### Screening crystals that contain aluminium for a target transverse speed of sound

We look among 11 crystals that contain aluminium for one with a transverse speed of sound of 2.73 km/s, within 0.10 km/s. The transverse speed of sound is calculated for one candidate at a time, with SevenNet-l3i5 in SevenNet.

The table lists the volume per atom of each candidate, taken from earlier calculations.

```
candidate    structure  volume per atom (Å³)
Al3CuRh          P-3m1                15.452
ScAl3O6             Cm                10.574
Al3AgAs2Se2      P-4m2                24.581
YAlO3             P3m1                12.612
AlCu2Rh         P4/mmm                13.077
AlIn4Sb5           R3m                35.266
Al3NiPtRu         P4mm                13.507
ScAlO3            Imma                 9.775
LaLuAl2O6       P4/mmm                10.492
Al3Ni2Rh         P-3m1                12.657
TiAlO3             R3c                 9.734
```

Among crystals that contain aluminium, those with a larger volume per atom mostly have a lower transverse speed of sound, according to earlier results. The search uses this trend.

A first calculation, for LaLuAl2O6, gives 3.90 km/s. Since the value is too high, we try Al3CuRh. Its volume per atom of 15.452 Å³ is larger. The result is 2.74 km/s. This crystal is the one sought, and the search stops.